Find, with PBEsol in VASP 6.6.1, the pressure that gives NiAs (NiAs type) an elastic constant C33 of 255.78 GPa within 2.00 GPa. Runs can be made at 0, 2, 4 and 8 GPa only.

A first run at 0 GPa yields 242.31 GPa. Since the first run, at an end setting, already gave a value that is too low, only one side is left. Next: 4 GPa, giving 266.70 GPa. A straight line through the last two runs reaches the target near 2.2 GPa. The nearest available setting, 2 GPa, gives 254.57 GPa. This is within the tolerance of the target, so the search ends.